Setting the band gap of Ti3Bi4O12 (C2/m) through the choice of pressure

We look for the pressure that brings the band gap of Ti3Bi4O12 (C2/m) to 1.833 eV, to within 0.010 eV, with optB88-vdW calculations run in SIESTA. Geometries come from an earlier relaxation with PBE. Only 0, 4, 8 and 12 GPa are available as settings for the runs.

Starting point: 0 GPa, giving 1.740 eV. Since the first run, at an extreme setting, came out too low, the search can only move in one direction. 4 GPa is next and yields 1.828 eV. The result is close enough to 1.833 eV, and the search ends here.